Searching crystals that contain tellurium for a target formation energy

Which of 13 crystals that contain tellurium has a formation energy of −0.2460 eV/atom, within 0.0300 eV/atom? We calculate the formation energy candidate by candidate with PBE in VASP. The following table gives the known mean atomic mass of each candidate:

```
candidate             mean atomic mass (u)
Cd3Hg3TeSe2S3 (P31m)                   110
Zn2CdTe3 (C222_1)                      104
HgPb2Te3 (Imm2)                        166
Mg2Zn2Te3Se (Pmm2)                      80
Al3Fe3Te4O4 (R3m)                       59
NaLiTe (P4/nmm)                         53
WTeO6 (R-3)                             51
TaTeS (F-43m)                          114
Be3HgTe2S2 (R3m)                        68
MgCdTe2 (I-42d)                         98
Cd2Hg2TeSeS2 (Pm)                      112
K6CdTe4 (P6_3mc)                        78
Pb2TeO (R-3m)                          139
```

The choice follows a trend seen in earlier results for crystals that contain tellurium. Those with a higher mean atomic mass mostly also have a higher formation energy. We start with MgCdTe2. The calculation gives −0.6655 eV/atom. This is too low, so we take a crystal with a higher mean atomic mass next: HgPb2Te3, whose mean atomic mass is 166 u. It gives −0.2572 eV/atom. With its value inside the tolerance around the target of −0.2460 eV/atom, this crystal completes the search after two runs.